**Adjusting the share of Cs replaced by Ag to obtain a given band gap in CsCl (rock salt)**

To find the share of Cs replaced by Ag for which the band gap of CsCl (rock salt) is 1.78 eV (within 0.10 eV), I ran a series of PBEsol calculations in GPAW. Only 0, 25, 50, 75 and 100 % can be used as settings.

The first run, at 100 %, gives 0.70 eV. The value from the first run, taken at an end of the range, was too low. The settings left to try all lie on the same side of it. Of these, 50 % is next, with a result of 1.42 eV. A linear estimate from the last two points gives about 25 %, so I chose the nearest available setting, 25 %. This yields 1.73 eV. The value is within the tolerance, so the search was complete after three runs.